### Matching a wanted c-axis product of resistivity and mean free path across crystals of space group R-3m that contain tellurium

Which of 9 crystals of space group R-3m that contain tellurium has a c-axis product of resistivity and mean free path of 35.59 ×10⁻¹⁶ Ω m², within 0.90 ×10⁻¹⁶ Ω m²? We calculate the c-axis product of resistivity and mean free path for one candidate at a time, with PBEsol in VASP 6.6.1.

For each candidate, earlier calculations provide the volume per atom. We list these values below.

| candidate | volume per atom (Å³) |
|---|---|
| VAgTe2 | 22.924 |
| GaTlTe2 | 28.027 |
| AgInTe2 | 26.048 |
| GaAgTe2 | 23.820 |
| GaHgTe2 | 25.698 |
| GaInTe2 | 26.811 |
| Sc2AsTe | 22.147 |
| AgSbTe2 | 26.946 |
| Sc2GeTe | 22.470 |

The choice follows a trend from earlier results for crystals of space group R-3m that contain tellurium: a larger volume per atom mostly comes with a smaller c-axis product of resistivity and mean free path.

Candidate one is GaTlTe2. The calculation gives 19.52 ×10⁻¹⁶ Ω m². We need a higher value, so we move to a smaller volume per atom. GaHgTe2 has 25.698 Å³ and gives 20.02 ×10⁻¹⁶ Ω m². Too low. Sc2AsTe has a smaller volume per atom, 22.147 Å³. Its result is 35.41 ×10⁻¹⁶ Ω m². This is the crystal we are looking for, so the search ends.